Using r2SCAN in VASP 6.6.1, the Young's modulus of 8 crystals that contain phosphorus is calculated one candidate at a time until one lies within 3.0 GPa of 81.9 GPa. The table below lists the formation energy of each candidate from earlier calculations.

```
candidate  structure  formation energy (eV/atom)
Al3SbAsP        Imm2                     -0.4913
BaSbPO2       P4/mmm                     -1.2103
Al2AsP        Pmn2_1                     -0.6862
In2AsP        Pmn2_1                     -0.3768
MoP          WC type                     -0.7014
Ga2AsP        Pmn2_1                     -0.4821
In4BiSbP2       Pmm2                     -0.1941
In2AsP           R3m                     -0.3755
```

Among crystals that contain phosphorus, a higher formation energy has mostly gone with a lower Young's modulus in earlier results, and the search uses this as a guide.

1. We start with Ga2AsP, which gives 130.5 GPa.
2. Above the target, the search moves to a higher formation energy and takes In2AsP (R3m) (-0.3755 eV/atom). This gives 81.4 GPa.

With a result inside the tolerance, this is the crystal sought, found after two runs.